Below, the strain along [001] under uniaxial stress is varied for AlCuS2 (I-42d) until its transverse strain lies within 0.080 % of -0.420 %. The calculations were done in VASP with PBE. Keep in mind that runs exist for -2, -1, +1 and +2 % only.

Starting at -1 %, we obtain 0.391 %.
The value so far is too high. Since a crystal that is stretched in one direction usually shrinks across it, the next run moves to +2 %, which gives -0.760 %.
The last two runs, joined by a straight line, point to about +1.1 %. The nearest available setting is +1 %. It gives -0.386 %.
With this result the target of -0.420 % is met, and the search ends.